## Target band gap for SnO2 (rutile): search over biaxial strain in the (001) plane

The biaxial strain in the (001) plane is sought at which SnO2 (rutile) has a band gap of 0.750 eV, to within 0.010 eV. The band gap is calculated with PBE using the unnamed code. Runs can be performed at -1.6, -0.8, 0, +0.8 and +1.6 %, and at no other setting.

The search starts at 0 %, with a result of 0.680 eV. Being too low, and with the direction not yet known from one run, the result calls for a second run at -1.6 %. This gives 0.812 eV.

From a straight line through the two latest runs, the target lies at about -0.85 %. The nearest setting available is -0.8 %. It gives 0.744 eV. This is within the tolerance, and the search was stopped after three runs.